## Solving for the pressure at which ZnO (rock salt) reaches a target elastic constant C12

Task: find the pressure that brings the elastic constant C12 of ZnO (rock salt) to 186.9 GPa. The result may deviate by 2.0 GPa. We compute with PBEsol in VASP. The available settings are 0, 3, 6 and 12 GPa. No others can be used.

A run at 0 GPa comes first. It returns 151.9 GPa.

An extreme setting was tried first. The value there is too low. Only one direction is left open. Setting 3 GPa is run next. It yields 160.4 GPa.

From the last two runs, a straight line gives about 12.4 GPa. We take 12 GPa, the nearest setting. It returns 187.5 GPa.

This matches the target of 186.9 GPa within the tolerance. The search ends after three runs.